### Which pressure sets the volume per atom of HfTiO4 (Pmmn) to a given value

Target: volume per atom of HfTiO4 (Pmmn) equal to 10.03 Å³ within 0.02 Å³, varying pressure. Method PBEsol, code VASP. The setting can only take the values 0, 2, 4 and 8 GPa.

A first run at 0 GPa yields 10.24 Å³. The last value is too high, and pressure lowers the volume per atom. The next setting is therefore 2 GPa, with a result of 10.13 Å³. A straight-line estimate through the last two runs gives about 3.8 GPa. Running the nearest setting, 4 GPa, yields 10.03 Å³. The target was 10.03 Å³, and this result is within the tolerance, which ends the search.